Calculations with PBE in VASP are used to find a pressure for Nb (bcc). At that setting, the density should equal 8.80 g/cm³ within 0.01 g/cm³. Calculations are available only at the following settings: 0, 1.5, 3 and 6 GPa.

At 1.5 GPa, the starting point, the value is 8.59 g/cm³.
The current value is too low. We recall that pressure raises the density. This points to 3 GPa as the next setting, and the calculation gives 8.66 g/cm³.
A straight line through the last two runs reaches the target at about 6.0 GPa. The nearest available setting is 6 GPa. It gives 8.80 g/cm³.
The run at 6 GPa gives 8.80 g/cm³, which meets the target of 8.80 g/cm³. This required three runs.

The following table summarises the runs. The order is that in which they were carried out.

```
pressure (GPa)  density (g/cm³)
1.5                        8.59
3                          8.66
6                          8.80
```